At which biaxial strain in the (001) plane does the mean nearest-neighbour distance of HfCo2Si2 (I4/mmm) equal 2.3498 Å, within 0.0020 Å? Calculations with PBE in VASP 6.6.1 settle it. Only -1.6, -0.8, 0, +0.8 and +1.6 % can be used. Other settings are not available for runs.

The opening run uses 0 %. It yields 2.3661 Å.

So far the result is too high. Since stretching a crystal usually moves its atoms apart, the search moves to −1.6 %. That run gives 2.3504 Å. This lies within the tolerance. The search took two runs.